The question addressed here is what pressure gives WMoO4 (Cm) a volume per atom of 11.14 Å³, to within 0.03 Å³. Each step is a calculation with PBE+D3(BJ), carried out in GPAW 26.7.0. The available settings are limited to 0, 1.5, 3 and 4.5 GPa.

A first calculation at 0 GPa returns 11.42 Å³. It is known that pressure lowers the volume per atom. As the value at this point was too high, 3 GPa was chosen next and returned 10.94 Å³. The last two runs, joined by a straight line, point to about 1.7 GPa. Taking the nearest available setting, 1.5 GPa, gives 11.15 Å³. This is within the tolerance of the target, so the search ends here.